The question is which biaxial strain in the (010) plane brings the volume per atom of ZrO2 (Pca2_1) to 10.958 Å³, within 0.050 Å³. Calculations with rigid-ion Morse in LAMMPS answer it. The available settings are limited to -3, -1.5, 0, +1.5 and +3 %.

At 0 % the result is 11.413 Å³.
The value is too high. Since stretching a crystal usually gives it more volume, the next setting is -1.5 %, which gives 11.194 Å³.
A straight line through the last two runs reaches the target at about -3.1 %. The nearest available setting, -3 %, gives 10.978 Å³.
This meets the target of 10.958 Å³ within tolerance, so no further runs are needed.